Matching a wanted change in volume per atom within point defects in crystals that contain sulfur

Target: change in volume per atom of 1.210 % ± 0.100 % among 14 point defects in crystals that contain sulfur. Candidates are calculated one by one with PBE+D3(BJ) in the unnamed code. The table lists the distance to the site's neighbours of each candidate, taken from earlier calculations.

```json
[
  {"candidate": "Ti4Te3Se3S2", "crystal structure": "P3m1", "defect": "Br-doped, cell of 36 atoms", "mean distance to neighbours (Å)": 2.6411},
  {"candidate": "Al4TeSeS2", "crystal structure": "P3m1", "defect": "Sn-doped, cell of 32 atoms", "mean distance to neighbours (Å)": 2.7591},
  {"candidate": "TaMoSe2S2", "crystal structure": "P-6m2", "defect": "Cl-doped, cell of 24 atoms", "mean distance to neighbours (Å)": 2.5600},
  {"candidate": "Zr3TiSe7S", "crystal structure": "P3m1", "defect": "As-doped, cell of 36 atoms", "mean distance to neighbours (Å)": 2.6724},
  {"candidate": "ZrHfS4", "crystal structure": "P2/m", "defect": "Cl-doped, +2% biaxial strain in the (100) plane, cell of 24 atoms", "mean distance to neighbours (Å)": 2.7266},
  {"candidate": "NbMoSe2S2", "crystal structure": "P-6m2", "defect": "25% Bi", "mean distance to neighbours (Å)": 2.9895},
  {"candidate": "Ga3InSe3S", "crystal structure": "P3m1", "defect": "Cd-doped, cell of 32 atoms", "mean distance to neighbours (Å)": 2.6112},
  {"candidate": "NbSnSeS3", "crystal structure": "P3m1", "defect": "Ta-doped, cell of 24 atoms", "mean distance to neighbours (Å)": 2.4978},
  {"candidate": "SnS2", "crystal structure": "CdI2 type", "defect": "25% Ga, +1.6% biaxial strain in the (0001) plane", "mean distance to neighbours (Å)": 2.5144},
  {"candidate": "Ga3InS4", "crystal structure": "P3m1", "defect": "Pb-doped, cell of 32 atoms", "mean distance to neighbours (Å)": 2.6881},
  {"candidate": "Hf4SeS7", "crystal structure": "P3m1", "defect": "P-doped, cell of 36 atoms", "mean distance to neighbours (Å)": 2.5301},
  {"candidate": "NbMoS4", "crystal structure": "P-6m2", "defect": "Ta-doped, +3% biaxial strain in the (0001) plane, cell of 24 atoms", "mean distance to neighbours (Å)": 2.4672},
  {"candidate": "Hf2Te2SeS", "crystal structure": "Cm", "defect": "P-doped, cell of 24 atoms", "mean distance to neighbours (Å)": 2.5163},
  {"candidate": "Hf2TeSe2S", "crystal structure": "P3m1", "defect": "12.5% I", "mean distance to neighbours (Å)": 2.9169}
]
```

The choice of candidates follows a trend seen earlier for point defects in crystals that contain sulfur. Those with a larger distance to the site's neighbours mostly have a larger change in volume per atom.

Ta-doped NbMoS4 is calculated first and gives 0.170 %. Below target. Next is P-doped Hf4SeS7, with a larger distance to the site's neighbours of 2.5301 Å: −1.306 %. P-doped Hf4SeS7 does not follow the trend in distance to the site's neighbours and moves away from the target. Proceeding with the remaining candidates. To bring the value up, Pb-doped Ga3InS4 is chosen for its larger distance to the site's neighbours (2.6881 Å). Result: 1.233 %. That is within the tolerance around the target of 1.210 %, so this crystal is the answer. The search took three runs.